The question was which of these 13 crystals with the cubic perovskite structure has a maximum zone-centre phonon frequency without LO shift of 493.8 cm⁻¹, give or take 10.0 cm⁻¹. I ran the candidates one by one with PET-MAD-S 1.6 in UPET. Here is the volume per atom of each candidate from earlier calculations.

| candidate | volume per atom (Å³) |
|---|---|
| KCdF3 | 16.758 |
| MgAuF3 | 12.210 |
| NaMoSe3 | 24.812 |
| LaAlO3 | 10.773 |
| LiCdF3 | 16.312 |
| RbCdF3 | 17.127 |
| CsCdF3 | 17.895 |
| PbZrO3 | 14.364 |
| SrSnO3 | 13.399 |
| BaSnO3 | 14.094 |
| LiPbH3 | 10.573 |
| CaLiF3 | 10.101 |
| NaMoN3 | 12.258 |

Earlier results help here. For crystals with the cubic perovskite structure, those with a larger volume per atom mostly show a lower maximum zone-centre phonon frequency without LO shift. So the volume per atom guides the search. The first candidate was NaMoN3. Its maximum zone-centre phonon frequency without LO shift came out at 561.6 cm⁻¹. The value was too high, so the next candidate needed a larger volume per atom. SrSnO3 has 13.399 Å³. Its result was 699.4 cm⁻¹. The rule of thumb failed for SrSnO3. Its result moved away from the target, so volume per atom doesn't decide everything. The search went on. Since the result was too high, the search moved to RbCdF3, a crystal with a larger volume per atom of 17.127 Å³. Its value was 429.1 cm⁻¹. A straight line through the two latest results hits the target at a volume per atom of about 16.235 Å³. The best match left is LiCdF3, at 16.312 Å³, and it gave 488.9 cm⁻¹. LiCdF3 comes out at 488.9 cm⁻¹, which meets the target. That took four runs.